Which of 9 crystals that contain magnesium has a band gap of 0.838 eV, within 0.060 eV? To find out, I calculated the band gap with revPBE in FLEUR MaX-R8.1 for one candidate after another. The geometries were relaxed with PBE in a separate step before I ran these calculations.

Each candidate is listed below with its mean atomic mass, known in advance.

| candidate | structure | mean atomic mass (u) |
|---|---|---|
| MgSnN2 | P-4m2 | 42.8 |
| MgIn2Sn | Cmmm | 93.2 |
| MgCd2O3 | P-3m1 | 49.5 |
| MgHgSe2 | P6_3mc | 95.7 |
| MgZnRh4O8 | F-43m | 45.0 |
| MgVAsP | P-6m2 | 45.3 |
| MgZn3O4 | Cm | 35.6 |
| LaMgAlAu | F-43m | 96.8 |
| MgZnSe2 | P6_3mc | 61.9 |

Earlier results show that, among crystals that contain magnesium, a higher mean atomic mass mostly goes with a smaller band gap. This guided which candidate I tried next. The search began with MgCd2O3, which gave a band gap of 0.628 eV. The result was below the target, so the next run was MgSnN2, with its lower mean atomic mass of 42.8 u. It gave 0.811 eV. Since this result is within the tolerance, I stopped here. This is the crystal the search was for.